Among 11 crystals of space group Pm that contain sulfur, the one sought has a density of 2.982 g/cm³, allowing 0.080 g/cm³. Its density is obtained candidate by candidate with SevenNet-l3i5 in SevenNet. Below, the candidates appear with their mean atomic mass, which is known in advance.

```json
[
  {"candidate": "Zn2Cd2Se3S", "mean atomic mass (u)": 78.07},
  {"candidate": "La8SeS7O4", "mean atomic mass (u)": 73.93},
  {"candidate": "Al4TeSeS2", "mean atomic mass (u)": 47.33},
  {"candidate": "Zn7HgSeS7", "mean atomic mass (u)": 60.10},
  {"candidate": "Ga4TeSeS2", "mean atomic mass (u)": 68.70},
  {"candidate": "Zn4TeSeS2", "mean atomic mass (u)": 66.53},
  {"candidate": "ZnHgS2O8", "mean atomic mass (u)": 38.17},
  {"candidate": "Ge3SnTe2SeS", "mean atomic mass (u)": 87.85},
  {"candidate": "Zn2Hg2Se3S", "mean atomic mass (u)": 100.11},
  {"candidate": "Zn7HgS8", "mean atomic mass (u)": 57.17},
  {"candidate": "Fe2Te3S", "mean atomic mass (u)": 87.76}
]
```

In earlier results for crystals of space group Pm that contain sulfur, crystals whose mean atomic mass is higher mostly had a higher density. The search follows this rule within the family.

The first candidate is Zn4TeSeS2, with a density of 4.723 g/cm³. With the result too high, Al4TeSeS2 is chosen for its lower mean atomic mass of 47.33 u. It returns 2.953 g/cm³. Here the crystal that was looked for is found, and no further candidates are needed.